For SrF2 (fluorite), the question is at which pressure the heat capacity at 300 K reaches 23.04 J/(K·mol of atoms), within 0.09 J/(K·mol of atoms). Calculations with PBEsol in Quantum ESPRESSO answer it one run at a time. Only the following settings can be computed: 0, 3, 6 and 12 GPa.

At 0 GPa, the starting point, the result is 23.32 J/(K·mol of atoms).

The first run already used a setting at one end of the available range, and its result came out too high. That leaves only settings on one side to try, so the next run uses 6 GPa. It gives 22.49 J/(K·mol of atoms).

A linear estimate from the last two runs puts the target near 2.0 GPa. The nearest setting we can use is 3 GPa, and it yields 22.86 J/(K·mol of atoms).

The target of 23.04 J/(K·mol of atoms) lies between the results for 0 GPa and 3 GPa, two neighbouring settings, but neither of them comes within the tolerance. The closer of the two is 3 GPa, with 22.86 J/(K·mol of atoms). A straight line drawn between the two results would reach the target at about 1.8 GPa.